Calculations with PBEsol in GPAW 26.7.0 are used to find which of 15 crystals of space group P-4m2 has a longitudinal speed of sound of 3.58 km/s. Candidates are taken one by one, and a deviation of up to 0.10 km/s is accepted. The mean atomic mass of every candidate is known beforehand:

| candidate | mean atomic mass (u) |
|---|---|
| Ge3C | 57.48 |
| TiSnC2 | 47.65 |
| MgCdTe2 | 97.98 |
| Ga2AsP | 61.34 |
| In3AgP2Te2 | 96.18 |
| SiGe2Sn | 73.01 |
| Be4Te3Se | 62.23 |
| Cd2TeS | 96.12 |
| Si7Ge | 33.65 |
| In3AuP2Te2 | 107.32 |
| Ge3Pb | 106.27 |
| In3CuP2Te2 | 90.64 |
| SiGe3 | 61.49 |
| Si7Ge8Sn | 56.02 |
| Zn2TeSe | 84.33 |

Earlier results for crystals of space group P-4m2 show that those with a higher mean atomic mass mostly have a lower longitudinal speed of sound. This guides the choice of the next candidate.

Si7Ge8Sn is calculated first. The result is 5.93 km/s.

That is too high, so the next candidate has a higher mean atomic mass: MgCdTe2, with 97.98 u. It gives 3.41 km/s.

The last two results, on a straight line, point to a mean atomic mass of about 95.15 u. Among those left, Cd2TeS is closest with 96.12 u. Its result is 3.59 km/s.

This crystal meets the target, which ends the search after three runs.